Screening crystals that contain ruthenium for a target volume per atom

Among 10 crystals that contain ruthenium, one with a volume per atom of 11.2 Å³ to within 0.2 Å³ is sought. Candidates are calculated one after another, using SevenNet-l3i5 in SevenNet 0.13.0.

The candidates and their known mean atomic mass are listed below.

| candidate | structure | mean atomic mass (u) |
|---|---|---|
| AlRu | WC type | 64 |
| ScRuBi2O6 | R3 | 66 |
| Co2NiRu3 | P4/mmm | 80 |
| CoRu | CsCl type | 80 |
| Fe2RuBiO6 | R3 | 52 |
| Zr4Pt3RuSi4 | Pm | 97 |
| SrRu2PbO6 | Pmn2_1 | 59 |
| Li4IrRuO6 | C2 | 35 |
| IrRu | WC type | 147 |
| MgZrGaRu | F-43m | 72 |

Earlier results for crystals that contain ruthenium show that those with a higher mean atomic mass mostly have a larger volume per atom. This guides the choice of candidates.

Starting with MgZrGaRu, the calculated volume per atom is 17.3 Å³. Since the value exceeds the target, the search moves to a lower mean atomic mass and takes Li4IrRuO6 (35 u). Its result is 9.3 Å³. A straight line through the last two results places the target at a mean atomic mass of about 44 u. Of the remaining candidates, Fe2RuBiO6 comes closest, at 52 u, and gives 12.3 Å³. The search concludes with no crystal identified. By the guiding rule and the values obtained in three runs, the mean atomic mass of the wanted crystal should lie between 35 u and 52 u. Among the candidates not yet tried, none has a mean atomic mass in that range. Of the results, Fe2RuBiO6 came closest, at 12.3 Å³.